**Screening crystals of three elements for a target minimum direct gap**

The aim is to find, among 10 crystals of three elements, one with a minimum direct gap of 0.9 eV within 0.1 eV. Candidates are calculated one by one using r2SCAN+rVV10 in VASP 6.6.1. Values of volume per atom from earlier calculations are available for all candidates:

```
candidate        volume per atom (Å³)
Al2GaP3 (P3m1)                   20.3
GaBN2 (P-62m)                    11.2
CdZnS2 (P-3m1)                   21.8
Al3Sb2As (P3m1)                  27.1
GeSb2Te4 (R3m)                   31.3
GaBAs2 (Aem2)                    22.2
Sb2TeSe2 (R-3m)                  28.9
PbSnS2 (Amm2)                    24.8
CaClF (P4/nmm)                   16.8
GaInS2 (R3m)                     23.7
```

Earlier results for crystals of three elements show that those with a larger volume per atom mostly have a smaller minimum direct gap, and this guides the choice of the next candidate.

First, GaInS2 is calculated, giving 1.4 eV. As the value exceeds the target, a crystal with a larger volume per atom is chosen next. This is PbSnS2, at 24.8 Å³, and the result is 1.1 eV. Too high. The next choice is Al3Sb2As, whose volume per atom of 27.1 Å³ is larger, and it yields 0.8 eV. As this falls within the tolerance, the search ends with this crystal after three runs.